Crystals that contain aluminium: selection by band gap

Question: which of 10 crystals that contain aluminium has a band gap of 1.412 eV, within 0.200 eV? The band gap is calculated with SCAN in VASP, one candidate at a time. Each candidate's mean nearest-neighbour distance, as found in earlier calculations, is given in the table.

\begin{tabular}{lrr}
\hline
candidate & structure & mean nearest-neighbour distance (Å) \\
\hline
AlGa3SbP3 & R3m & 2.3905 \\
AlTlBi2 & P4/mmm & 3.3651 \\
BaTiAl2O6 & P4/mmm & 1.9778 \\
LaScAl2O6 & P-3m1 & 1.9266 \\
Al6As3P2N & P3m1 & 2.2754 \\
HfTiAl4 & F-43m & 2.7353 \\
AlN & P6\_3/mmc & 1.8981 \\
InAlN2 & P3m1 & 1.9490 \\
YSc3AlN5 & Cm & 2.1406 \\
AlNi & CsCl type & 2.4731 \\
\hline
\end{tabular}

For crystals that contain aluminium, a larger mean nearest-neighbour distance has mostly gone with a smaller band gap in earlier results, and the choice follows this.

First candidate: HfTiAl4, with 0.000 eV.

The value falls short of the target, so the choice moves to a smaller mean nearest-neighbour distance. Al6As3P2N (2.2754 Å) gives 0.545 eV.

Too low, so next a crystal with a smaller mean nearest-neighbour distance: BaTiAl2O6, at 1.9778 Å. It gives 0.565 eV.

To raise the result, the next crystal has a smaller mean nearest-neighbour distance: LaScAl2O6, 1.9266 Å, giving 3.935 eV.

Since the value is too high, the next candidate has a larger mean nearest-neighbour distance: InAlN2, with 1.9490 Å. Result: 1.334 eV.

This is the crystal sought, and the search stops here after five runs.